I searched for the thickness of a hydrogen-capped film with (111) faces at which the band gap of C (diamond) is 2.78 eV, give or take 0.02 eV, using PBE in VASP. The setup allows runs at 4.1, 10.3, 16.5 and 22.7 Å, but not at any other setting.

I started at 22.7 Å, which gave 2.58 eV. Because the starting run was at the edge of the settings and fell short, the candidates narrowed to one side. Running 16.5 Å gave 2.64 eV. Since the last step moved toward the target without reaching it, I continued to 10.3 Å and got 2.77 eV. That was close enough, so the search ended after three runs.